### On the shear strain between [001] and [110] required for a prescribed minimum direct gap of AlAs (zinc blende)

This study seeks the shear strain between [001] and [110] that brings the minimum direct gap of AlAs (zinc blende) to 1.596 eV, within 0.010 eV, by means of PBEsol+SOC calculations with VASP. Calculations could be carried out only at 0, +1.5, +3 and +4.5 %.

At 0 %, the first result is 1.798 eV. A result that is too high at the outermost setting leaves only one direction open. The subsequent run therefore used +3 %, for which the value was 1.682 eV.

A linear estimate from the last two runs gives about +5.2 %. The nearest setting that can be used is +4.5 %, yielding 1.595 eV. This falls within the tolerance, and the search is accordingly concluded.